Target: a transverse speed of sound of 2.8 km/s, within 0.1 km/s, among 11 crystals of space group Pm-3m that contain sulfur. Candidates are computed one by one using PBE in Quantum ESPRESSO.

The table lists the mean nearest-neighbour distance of each candidate, taken from earlier calculations.

| candidate | mean nearest-neighbour distance (Å) |
|---|---|
| Sc4SN3 | 2.3535 |
| Ba3MgS4 | 3.1257 |
| Sr4SeS3 | 3.0593 |
| Sn4Se3S | 3.0027 |
| Rb8Se3S | 3.4525 |
| Pb4Se3S | 3.0838 |
| La4P3S | 3.0036 |
| La4PS3 | 2.9621 |
| Sr4Se3S | 3.1190 |
| Rb8SeS3 | 3.4121 |
| Pb4SeS3 | 3.0323 |

For crystals of space group Pm-3m that contain sulfur, earlier results mostly pair a larger mean nearest-neighbour distance with a lower transverse speed of sound, and this guides the search. For Sr4Se3S, the first candidate, the result is 2.6 km/s. Too low. Next is Sr4SeS3, with the smaller mean nearest-neighbour distance of 3.0593 Å, giving 2.8 km/s. The result is within tolerance, so this is the crystal sought, and the search ends after two runs.